Task: find the pressure at which TiO2 (P6_3/mmc) has a lattice parameter a of 5.89 Å (tolerance 0.01 Å). Calculations are run with PBEsol+U in SIESTA 5.4.2. Runs are possible only at the following settings: 0, 2, 4, 6 and 8 GPa.

Run 1, at 0 GPa: 5.96 Å.

Result so far: too high. It is known that pressure usually shortens the lattice parameters. Accordingly, 4 GPa was run next and gave 5.88 Å.

The value is within the tolerance, and the search was stopped here, after two runs.

The interpolated setting for 5.89 Å is about 3.50 GPa.